### Data on CdH2O2 (P-3m1): minimum direct gap versus biaxial strain in the (0001) plane

Calculations with r2SCAN+D3(BJ) in VASP were used to determine at which biaxial strain in the (0001) plane the minimum direct gap of CdH2O2 (P-3m1) comes to 2.605 eV, within 0.006 eV. The geometries were taken from an earlier relaxation with PBE+D3(BJ). Runs are available at -1, 0, +1 and +2 % and at no other settings, which means the setting in question can only be one of these.

A first calculation at +1 % yields 2.560 eV. The result falls short of the target, and a second point is needed to tell which way to move. At −1 %, the value is 2.621 eV.

The runs at −1 % and +1 % fall on either side of the target, and a run at 0 %, between them, gives 2.591 eV. The search ended without a setting inside the tolerance. Between the neighbouring settings −1 % and 0 %, the results bracket 2.605 eV, yet both miss it by too much. The closest is 0 % with 2.591 eV, while linear interpolation places the target near −0.5 %.